**Searching single layers for a target ionisation energy**

We search 8 single layers for an ionisation energy of 4.331 eV within 0.090 eV, running RPBE+D3 in GPAW 26.7.0 for one candidate after another. Structures come from an earlier relaxation with PBEsol.

Previous calculations provide the band gap of every candidate, as listed below.

```
candidate,band gap (eV)
NaBiCl4,2.93
Bi2Se3,0.96
As2Te3,0.76
AgBiCl4,1.77
As2Se3,1.41
LiBiCl4,2.99
KBiCl4,2.80
Sb2Se3,0.61
```

Previous results for single layers show band gap and ionisation energy rising together in most cases, with a larger band gap usually paired with a higher ionisation energy. This guides the selection. The search begins with AgBiCl4, whose ionisation energy is 6.101 eV. Too high. The next candidate, As2Te3, has a smaller band gap of 0.76 eV and gives 4.340 eV. The search therefore ends here, with this crystal as the one sought.